**Work function of films that contain silicon: search for a set value**

Target: a work function of 4.480 eV within 0.060 eV. Candidates: 13 films that contain silicon. Calculations: PBE, VASP, one at a time.

Values of mean nearest-neighbour distance from earlier calculations are as follows.

\begin{tabular}{lrrr}
\hline
candidate & crystal structure & film & mean nearest-neighbour distance (Å) \\
\hline
CaSi(001) & Cmcm & 5.8 Å & 2.75 \\
TiSi2(100) & Fddd & 8.4 Å & 2.49 \\
SmPtSi3(100) & I4mm & 4.3 Å & 2.58 \\
CoNi2Si6(11-20) & P-3m1 & 5.7 Å & 2.32 \\
NbNiSi(110) & half-Heusler & 6.0 Å & 2.40 \\
HfPtSi(001) & Pnma & 15.1 Å & 2.56 \\
IrSi(100) & Pnma & 8.4 Å & 2.39 \\
TiSi(110) & rock salt & 3.6 Å & 2.46 \\
ZrSi(010) & Cmcm & 14.9 Å & 2.65 \\
SiSnC2(110) & I-42d & 5.0 Å & 1.86 \\
ZrSi2(001) & – & 9 Å, Zr at the surface & 2.54 \\
CoNiSi2(110) & Pmm2 & 4.4 Å & 2.31 \\
TiPdSi2(100) & Pmn2\_1 & 5.9 Å & 2.50 \\
\hline
\end{tabular}

In earlier results for films that contain silicon, the work function is mostly smaller where the mean nearest-neighbour distance is larger. This is used to select among the candidates.

For TiSi2(100), the first candidate, the work function is 3.951 eV. Too low. Next candidate, smaller in mean nearest-neighbour distance: CoNi2Si6(11-20) (2.32 Å), with 4.946 eV. The linear estimate for the mean nearest-neighbour distance is about 2.40 Å, and of the remaining candidates NbNiSi(110) comes nearest, with 2.40 Å. It gives 4.499 eV. This crystal is the one sought, and the search ends.